**Biaxial strain in its plane as a control on the mean nearest-neighbour distance of Mo3Te2Se3S (single layer)**

Which biaxial strain in its plane gives Mo3Te2Se3S (single layer) a mean nearest-neighbour distance of 2.537 Å, within 0.001 Å, is the question here, and calculations with Stillinger-Weber in LAMMPS settle it. Runs are available at -0.5, 0, +0.5 and +1 % and at no other settings.

At 0 %, the first calculation yields 2.524 Å. The search now has a value that is too low. Because stretching a crystal usually moves its atoms apart, it turns to +0.5 %, and this run produces 2.531 Å.

A linear estimate places the target at about +0.93 %. Taking the nearest available setting, +1 %, we obtain 2.537 Å. This meets the target of 2.537 Å within the tolerance, so no further runs are needed.

The next table sets out each of these runs in the order in which they were performed.

```
strain (%)  mean nearest-neighbour distance (Å)
0                                         2.524
0.5                                       2.531
1                                         2.537
```